SiO2 (P3_221): the biaxial strain in the (0001) plane for a given minimum direct gap

The question is which biaxial strain in the (0001) plane brings the minimum direct gap of SiO2 (P3_221) to 10.024 eV within 0.006 eV. It is answered by runs with GLLB-SC in GPAW. The structures were relaxed with PBEsol before these calculations. The available settings are limited to -1, 0, +1 and +2 %.

At 0 %, the first calculation gives 10.037 eV. The result is too high, and one run cannot show the direction. So the next run is at +2 %, which gives 9.979 eV. The target lies somewhere between the runs at 0 % and +2 %. Next comes a run at +1 %, which gives 10.009 eV. No setting meets the target. The target 10.024 eV falls between the results for 0 % and +1 %, which are neighbours. Both miss the tolerance. The nearer one is 0 %, at 10.037 eV. Linear interpolation gives about +0.5 %.

The table lists each run described above, in order.

```
strain (%)  minimum direct gap (eV)
0                            10.037
2                             9.979
1                            10.009
```